Adjusting the shear strain between [0001] and [11-20] to reach a target mean nearest-neighbour distance in Zr6FeTe2 (P-62m)

The task was to determine the shear strain between [0001] and [11-20] that brings the mean nearest-neighbour distance of Zr6FeTe2 (P-62m) to 2.800 Å within 0.001 Å. I used r2SCAN in VASP 6.6.1 for this. As it stands, we can compute results at 0, +0.75, +1.5 and +2.25 % and at no other settings.

The first run, at +2.25 %, gave 2.785 Å. +1.5 % was tried next, because the first run, made at the end of the range of settings, gave a value that was too low and left candidates on one side only. It gave 2.793 Å.

Drawing a straight line through the last two results, one arrives at about +0.84 %. The closest setting available is +0.75 %, and it gave 2.800 Å. With this result the target is met within the tolerance, after three runs.